We looked for a crystal among 11 crystals that contain silver whose elastic constant C12 is 70 GPa, with a tolerance of 3 GPa. Each candidate was calculated in turn with PET-OMat-S in UPET.

From earlier calculations we already know the formation energy for every candidate. These values are shown here:

| candidate | structure | formation energy (eV/atom) |
|---|---|---|
| LiNd2AgBi4 | P-4m2 | -0.594 |
| Co2NiAg | I4/mmm | 0.322 |
| NaYInAg | P4mm | -0.223 |
| MnCuAgSnSe4 | I-4 | -0.319 |
| AgPd2Sn2 | P3m1 | -0.369 |
| Tl5AgSe3 | P-62m | -0.241 |
| LaAg2 | P6/mmm | -0.310 |
| CoCuAg | P3m1 | 0.279 |
| Sr2AgAuP2 | P-6m2 | -0.842 |
| RbAgCl2 | P-3m1 | -1.266 |
| Cd3CoAgPd3 | P4mm | -0.030 |

Among crystals that contain silver, earlier results show that a higher elastic constant C12 is mostly found where the formation energy is higher. This guided our choice. First we calculated Tl5AgSe3: 32 GPa. That falls short of the target. Moving to a higher formation energy, we tried CoCuAg at 0.279 eV/atom, which gives 108 GPa. Drawing a straight line through the two latest results, we expect the target near a formation energy of 0.019 eV/atom. The closest remaining candidate is Cd3CoAgPd3 at -0.030 eV/atom, which gives 71 GPa. That is close enough, so this is the one.